For BaClF (half-Heusler), the pressure is to be found at which the band gap comes to 5.814 eV, with a tolerance of 0.020 eV. The runs are done with LDA in GPAW 26.7.0. The runs are restricted to 0, 2, 4 and 8 GPa.

The first run is made at 2 GPa, and 5.955 eV is obtained.

Too high a value is found, but one run does not show the direction. A second run at 0 GPa gives 5.808 eV.

This result is accepted, as it falls within the tolerance of the target. The search required two runs.